Using LDA in Elk, we look for the biaxial strain in the (11-20) plane that brings the band gap of MoSe2 (P6_3/mmc) to 0.878 eV, with a tolerance of 0.006 eV. The crystal structures had been relaxed beforehand with HSE06+D3. The available settings are limited to 0, +0.8, +1.6 and +2.4 %.

At 0 %, the first calculation yields 0.860 eV. The value from the first run, made at one end of the range of settings, is too low. The remaining candidates all lie on one side of it. Taking +0.8 % next, we get 0.888 eV. Between the neighbouring settings 0 % and +0.8 %, the results bracket the target of 0.878 eV, but neither lies within the tolerance. So no available setting works here. The nearest is +0.8 %, giving 0.888 eV, and a straight line between the two results suggests the target would be met at about +0.51 %.